Finding the pressure that sets the volume per atom of LaScNiO4 (I4mm)

At which pressure does the volume per atom of LaScNiO4 (I4mm) reach 12.15 Å³, within 0.02 Å³? MACE-MPA-0 calculations in MACE are used to find out. Runs are available only at 0, 2, 4 and 6 GPa.

Run 1 at 0 GPa: 12.29 Å³. The result so far is too high. Since pressure lowers the volume per atom, the next run uses 4 GPa, which gives 12.00 Å³. The last two results, joined by a straight line, point to about 1.9 GPa. We run the nearest available setting, 2 GPa, and obtain 12.14 Å³. The result matches the target of 12.15 Å³ within the tolerance, so the search stops after three runs.